The target is a minimum direct gap of 2.68 eV ± 0.02 eV for BaHfGa2O6 (I-42m). The required pressure is found from PBEsol runs in VASP 6.6.1. The accessible settings are restricted to 0, 1.5, 3, 4.5 and 6 GPa.

The first run, at 0 GPa, gives 2.62 eV. An end setting was tried first, and its result fell below the target. Settings on one side are left, so 1.5 GPa is run next, yielding 2.72 eV. Between the adjacent settings 0 GPa and 1.5 GPa, the result crosses the target of 2.68 eV without either falling within tolerance. 1.5 GPa is closest, with 2.72 eV. Linear interpolation gives about 0.9 GPa.